Calculations with AK13 in VASP 6.6.1 show at which share of P replaced by As the gap between filled and empty levels of Mg2PN3 (Cmc2_1) comes to 5.40 eV, within 0.03 eV. The crystal structures had been relaxed with HSE06 before these calculations. The calculations can be done at 0, 8.33, 12.5 and 25 % only.

A first run at 12.5 % gives 4.98 eV. This lies below the target. To learn which way to go, a second run follows at 0 %. It yields 5.39 eV. This is within the tolerance, and the search ends.